The task is to find, among 9 crystals with the wurtzite structure, a crystal with a minimum direct gap of 4.82 eV, within 0.20 eV. We calculate the minimum direct gap for one candidate after another, with LAK in VASP. We take the crystal structures as relaxed earlier with PBE. We already know the mean atomic mass of each crystal, and the table gives these values.

| candidate | mean atomic mass (u) |
|---|---|
| AlP | 28.98 |
| ZnS | 48.72 |
| AlN | 20.49 |
| SiSn | 73.40 |
| SiC | 20.05 |
| ZnO | 40.69 |
| BP | 20.89 |
| GaN | 41.87 |
| SiGe | 50.36 |

Among crystals with the wurtzite structure, a higher mean atomic mass has mostly gone together with a smaller minimum direct gap in earlier results. This helps us decide which candidate to try next.

1. For SiGe, the first crystal we calculate, the minimum direct gap is 1.07 eV.
2. The result is below the target. We therefore choose a candidate with a lower mean atomic mass, namely SiC at 20.05 u, and obtain 4.91 eV.

The result lies within the tolerance, which makes this the crystal sought. No further candidates need to be checked.